Which of the 11 films that contain scandium has a band gap of 2.89 eV, within 0.10 eV? To answer this, candidates were calculated one after another with LDA in VASP.

The table below gives the mean nearest-neighbour distance of every candidate as known from previous calculations.

| candidate | crystal structure | film | mean nearest-neighbour distance (Å) |
|---|---|---|---|
| La3Sc(0001) | P6_3/mmc | 11.3 Å | 3.3346 |
| ScInO3(11-20) | R3c | 5.4 Å | 2.0245 |
| ScTaO4(001) | P2/c | 7.6 Å | 1.9147 |
| Sc3Ga2N5(100) | C2/m | 10.4 Å | 2.0571 |
| Sc2Ni2Sn(100) | P4/mbm | 10.5 Å | 2.5381 |
| SrCa2Mg3Sc3Cd3(110) | – | 8 Å, Ca at the surface | 2.9856 |
| YSc2N3(10-10) | P-3m1 | 5.6 Å | 2.0090 |
| Sc2VN3(10-10) | P-3m1 | 5.2 Å | 1.9674 |
| LuScAlN3(010) | Imm2 | 9.0 Å | 2.1179 |
| ScIn3Te4(100) | – | 8 Å, Te at the surface | 2.9106 |
| Sc2Si2O7(110) | C2/m | 10.1 Å | 1.7015 |

Earlier data for films that contain scandium suggest that the mean nearest-neighbour distance and the band gap vary in opposite directions: where the mean nearest-neighbour distance is larger, the band gap is mostly smaller. The choice of candidates followed this pattern.

1. The initial candidate was Sc2Si2O7(110), whose band gap came out at 4.26 eV.
2. The result lies above the target. The next candidate, LuScAlN3(010), has a larger mean nearest-neighbour distance (2.1179 Å) and gave 0.38 eV.
3. Joining the last two results by a straight line gives a mean nearest-neighbour distance of approximately 1.8485 Å for the target. The candidate nearest to this, ScTaO4(001) (1.9147 Å), returned 2.92 eV.

As the value lies within the tolerance, this is the crystal sought, found after three runs.